At which biaxial strain in the (110) plane does the strain normal to the plane of TiSiC2 (P-4m2) come to −2.79 %, within 0.30 %? The following runs with rSCAN in VASP 6.6.1 settle this. The workflow can run calculations only at -2, -1, +1 and +2 %.

Our first setting is −2 %. The result is 2.45 %. The current value is too high. Since a crystal that is stretched in a plane usually gets thinner across it, the next setting has to lie on the side that corrects this, which is −1 %. It gives 1.23 %. A straight line through the last two runs reaches the target at about +2.3 %. The nearest setting available is +2 %, which gives −2.73 %. This meets the target within the tolerance, and the search is complete after three runs.